Selecting by minimum direct gap among crystals of three elements

Among 14 crystals of three elements, I wanted to find one with a minimum direct gap of 2.2 eV, allowing 0.2 eV. Rather than calculating all of them, I computed the minimum direct gap with PBEsol in SIESTA for one candidate after another.

The following table summarises the formation energy of each candidate, taken from calculations carried out earlier.

```
candidate  structure  formation energy (eV/atom)
ZnPb2O3         Immm                       -1.15
In3AsP2         P3m1                       -0.20
Al3As2P         P3m1                       -0.49
YNbO4           Imm2                       -3.11
Ba2SiO4       I4/mmm                       -2.93
YScO3           R-3c                       -3.55
Li4MgP2         R-3m                       -0.53
Ge2TeS            Cm                       -0.19
Ca3Zr2O7      I4/mmm                       -3.26
MgSnO2        P2_1/m                       -1.83
Mg2PbS3        P-3m1                       -1.21
ZrSiO4        I4_1/a                       -3.20
Mg2Cd3O5        Imm2                       -1.72
CsReO4      I4_1/amd                       -2.03
```

Earlier results for crystals of three elements show that those with a higher formation energy mostly have a smaller minimum direct gap. I use this to guide the choice of the next candidate. I began with Mg2Cd3O5, for which the minimum direct gap comes out as 0.6 eV. The result is below the target. Moving to a lower formation energy, I took Ba2SiO4, at -2.93 eV/atom, which gives 3.4 eV. From the last two results, a linear estimate gives a formation energy of about -2.41 eV/atom for the target. The candidate left with the closest formation energy is CsReO4 (-2.03 eV/atom), and it gives 4.2 eV. The result for CsReO4 moved away from the target, contrary to the rule of thumb, so the formation energy is evidently not all that matters. I continue the search nonetheless. Since the value exceeds the target, the next candidate should have a higher formation energy. I chose MgSnO2 (-1.83 eV/atom) and obtained 2.3 eV. With this, I have found the crystal sought. The search took four runs.